We look for the biaxial strain in the (001) plane at which Na2S (antifluorite) has a volume per atom of 22.718 Å³. A deviation of up to 0.060 Å³ is accepted. Each run is a MACE-MPA-0+D3(BJ) calculation with MACE. Runs are only possible at -2, -1, 0, +1 and +2 %.

At 0 %, the first calculation gives 22.529 Å³. The search stands at a value that is too low. It is known that stretching a crystal usually gives it more volume. Following that, the next setting is +1 %. It gives 22.841 Å³. No setting reaches the target of 22.718 Å³. The results for 0 % and +1 % lie on either side of it. Neither is within the tolerance. The closest is +1 %, with 22.841 Å³. A straight line between the two results reaches the target at about +0.6 %.